We want the biaxial strain in the (0001) plane at which Zr6NbN7 (R-3m) has a mean nearest-neighbour distance of 2.250 Å. A tolerance of 0.001 Å is allowed. The runs use PBEsol in Quantum ESPRESSO. The setting is limited to a fixed set. It can take -1.5, -1, -0.5 and 0 %, and nothing in between.

First run: 0 %. Result: 2.257 Å. We try -0.5 % next, because the value is too high and stretching a crystal usually moves its atoms apart. The run gives 2.253 Å. Draw a straight line through the last two points. It hits the target near -0.88 %. The next run is at -1 % and gives 2.250 Å. That is close enough to 2.250 Å. We stop here.